### Finding the biaxial strain in the (010) plane at which Mo2Te3S (Imm2) reaches the wanted minimum direct gap

The task is to find the biaxial strain in the (010) plane giving Mo2Te3S (Imm2) a minimum direct gap of 0.68 eV, to within 0.01 eV. Runs are done with rev-vdW-DF2 in VASP. At present, runs can be done only at -1, -0.5, 0, +0.5 and +1 %.

We start at 0 % and obtain 0.73 eV. The value is too high, but a single run cannot tell which way to move. At -0.5 % we get 0.78 eV.

A straight line through the last two results meets the target at about +0.50 %, so we run at the nearest available setting, +0.5 %, and get 0.68 eV. This is within tolerance of the target, so the search ends.